A crystal with a chosen minimum direct gap from among crystals that contain germanium

This section follows a search among 14 crystals that contain germanium for a minimum direct gap of 3.09 eV, within 0.20 eV, in which the candidates are calculated one at a time with optB88-vdW in VASP 6.6.1. Before these calculations were made, the structures had been relaxed with a different method, r2SCAN.

Each candidate's mean atomic mass is known beforehand, as the following table shows.

| candidate | mean atomic mass (u) |
|---|---|
| Rb2GePbO4 (C2) | 64.35 |
| Ag2GePbTe4 (Ama2) | 125.75 |
| Si3Ge2SnN8 (Pm) | 32.88 |
| HfGeO4 (I4_1/a) | 52.52 |
| K2GeF6 (Fm-3m) | 29.42 |
| Sc2SiGeO7 (Cm) | 27.51 |
| MgCdGeSnO6 (R3) | 42.40 |
| Hf4NiPt3Ge4 (R3m) | 137.37 |
| ZrGeO4 (I4_1/a) | 37.98 |
| Zr4NiPt3Ge4 (R3m) | 108.28 |
| SiGeO4 (P321) | 27.45 |
| K2GePbO4 (C2) | 52.75 |
| SiGe (wurtzite) | 50.36 |
| SiGeO4 (P-6m2) | 27.45 |

Earlier results for crystals that contain germanium show that those with a higher mean atomic mass mostly have a smaller minimum direct gap. This guides the choice among the candidates.

The first candidate is K2GeF6, whose minimum direct gap comes out as 6.37 eV. To bring the result down, a crystal with a higher mean atomic mass is chosen, namely Zr4NiPt3Ge4 at 108.28 u, and it yields 1.27 eV. Since the result falls short of the target, we turn to a lower mean atomic mass and take Rb2GePbO4, with 64.35 u, which gives 2.72 eV. A linear estimate through the last two points gives a mean atomic mass of about 53.14 u for the target. The remaining candidate closest to this is K2GePbO4, with 52.75 u, and the calculation gives 3.06 eV. This is the crystal that was sought, and the search ends here.